## A target minimum direct gap among crystals that contain sulfur

Here are 10 crystals that contain sulfur. We want one whose minimum direct gap comes to 2.52 eV, within 0.10 eV. Candidates are calculated one after another with PBE in SIESTA 5.4.2. These calculations start from structures relaxed with PBEsol.

The following table lists the known mean atomic mass of each candidate:

\begin{tabular}{lr}
\hline
candidate & mean atomic mass (u) \\
\hline
Na2H2SO (Pm) & 16.0 \\
Cd5SeS4 (Imm2) & 76.9 \\
RbLiS (P4/nmm) & 41.5 \\
GaInS3 (R3c) & 56.1 \\
In2S3 (P6\_1) & 65.2 \\
MgCd4S5 (I-4m2) & 63.4 \\
CdHgS2 (R3m) & 94.3 \\
In2S3 (R-3c) & 65.2 \\
KNa2SbS4 (I-42m) & 41.9 \\
Mg5TeSe2S2 (I4mm) & 47.1 \\
\hline
\end{tabular}

For crystals that contain sulfur, the mean atomic mass and the minimum direct gap tend to move in opposite directions. Earlier results show that a higher mean atomic mass mostly means a smaller minimum direct gap. The search follows that hint. The search opens with MgCd4S5. Its minimum direct gap is 1.65 eV. That is too low, so the next candidate should have a lower mean atomic mass. The choice is RbLiS, whose mean atomic mass is 41.5 u. It gives 3.12 eV. A straight line through the last two results puts the target at a mean atomic mass of about 50.4 u. Of the candidates left, Mg5TeSe2S2 comes nearest, at 47.1 u. It gives 1.83 eV. This is below the target. A candidate with a lower mean atomic mass should help, and KNa2SbS4 has one, at 41.9 u. Its result is 1.97 eV. The search ends here without a match. Judging by the results so far and the rule that guided the search, the wanted crystal should have a mean atomic mass between 41.5 u and 41.9 u. None of the untried candidates falls in that range. The closest result came from KNa2SbS4, with 1.97 eV.